Data for AlNi (CsCl type): electron mean free path at 300 K against pressure

The pressure at which the electron mean free path at 300 K of AlNi (CsCl type) comes to 20.2 nm, within 0.1 nm, is sought. Calculations were performed with r2SCAN in the unnamed code. No settings other than 0, 1.5, 3 and 6 GPa were considered in the calculations.

A first run is made at 0 GPa. It gives 18.6 nm. A value that was too low was obtained in the first run, which used one of the two extreme settings. The remaining candidates all lay on one side, and 3 GPa was taken next. The result was 19.4 nm.

A linear estimate through the last two results gives about 6.0 GPa. The closest available setting, 6 GPa, is used next and yields 20.2 nm. This value lies within the tolerance, so the search was concluded after three runs.